A wanted band gap among crystals of two elements

Which of these 13 crystals of two elements has a band gap of 3.70 eV, within 0.20 eV? I calculate the band gap one candidate at a time, with PBE+U in VASP 6.6.1. Before computing the values, I relaxed the structures with PBE.

Each candidate with its known mean atomic mass:

| candidate | mean atomic mass (u) |
|---|---|
| In2O3 (R-3c) | 55.53 |
| MnP4 (P-1) | 35.77 |
| CuO (P4_2/mmc) | 39.77 |
| Ti2O (CdI2 type) | 37.24 |
| NiO (P4_2/mmc) | 37.35 |
| GeO2 (P3_221) | 34.88 |
| FeF2 (rutile) | 31.28 |
| NiF2 (rutile) | 32.23 |
| PdF2 (rutile) | 48.14 |
| MnO (P4_2/mmc) | 35.47 |
| MnF2 (rutile) | 30.98 |
| Al2O3 (R-3c) | 20.39 |
| FeF3 (R-3c) | 28.21 |

My choice follows earlier results for crystals of two elements, in which the band gap is mostly smaller where the mean atomic mass is higher.

1. The first calculation, for MnP4, gives 1.00 eV.
2. Below target. The next choice is Al2O3, with a lower mean atomic mass of 20.39 u, giving 5.85 eV.
3. Linear estimate: the target lies near a mean atomic mass of 27.21 u. The closest remaining candidate is FeF3 (28.21 u), which gives 4.11 eV.
4. A linear estimate gives a mean atomic mass of about 30.05 u. Among the remaining candidates, MnF2 is closest with 30.98 u. It gives 3.58 eV.

This is the crystal I was looking for.